Locating a target minimum direct gap within a set of crystals that contain arsenic

Among 13 crystals that contain arsenic, we searched for one with a minimum direct gap of 8.5 eV, within 0.1 eV, calculating one candidate at a time with VASP at the G0W0@PBE level. The crystal structures used in these calculations had previously been relaxed at the PBE+D3(BJ) level. Each candidate's mean atomic mass, known in advance, is listed below.

```
candidate,mean atomic mass (u)
SbAsTeSe2 (R3m),96.44
BiAsTeSe2 (R3m),113.89
SiAsCl (Ima2),46.15
As2S3 (R-3m),49.20
As2Te2Se (R3m),96.80
Zn2AsI (P3m1),83.15
MoAsF (R3m),63.29
Mg2AsI (R3m),62.61
SbAsTe2S (R3m),96.79
ScVAs2Br2 (Pm),67.59
Sb3AsSe3 (R3m),96.73
Mg2AsBr (R3m),50.86
AsH4F (Cmc2_1),16.33
```

The choice among the candidates is guided by earlier results for crystals that contain arsenic, in which a higher mean atomic mass mostly came with a smaller minimum direct gap. A first calculation for MoAsF gives 1.9 eV. With the result below the target, we turned to AsH4F, whose mean atomic mass of 16.33 u is lower, and found 8.5 eV. Since this lies within the tolerance, this crystal is the one that was looked for, and two runs were needed in all.